Which of 12 films with (11-20) faces has an electron affinity of 4.54 eV, within 0.06 eV? We calculate the electron affinity candidate by candidate with PW91 in GPAW. A relaxation with r2SCAN precedes these calculations and fixes the structures. We take the band gap of each candidate from earlier calculations and collect it in the table below.

```
candidate	crystal structure	film	band gap (eV)
MgO(11-20)	wurtzite	16.5 Å	3.3
ZnSiN2(11-20)	P3m1	7.6 Å	1.1
B3SbAs2(11-20)	P3m1	3.5 Å	1.1
KCrS2(11-20)	R-3m	7.2 Å	0.2
MgSe(11-20)	–	8 Å, Se at the surface	2.9
Mg2SeS(11-20)	–	8 Å, S at the surface	3.0
GeSn2Te2Se(11-20)	P3m1	8.5 Å	0.8
AlInSbP(11-20)	R3m	6.5 Å	0.5
InSb(11-20)	wurtzite	7.0 Å	0.8
Mg2TeSe(11-20)	–	8 Å, Te at the surface	2.7
Zn2BeSeS2(11-20)	P3m1	3.7 Å	3.2
HfSiC2(11-20)	P3m1	8.4 Å	1.2
```

Among films with (11-20) faces, a larger band gap has mostly gone together with a smaller electron affinity in earlier results, and the search makes use of this.

The first candidate is B3SbAs2(11-20), and its electron affinity comes out as 4.14 eV. The result lies below the target. We move to a smaller band gap and choose AlInSbP(11-20) (0.5 eV), which yields 4.53 eV. This crystal matches the target of 4.54 eV, and the search stops after two runs.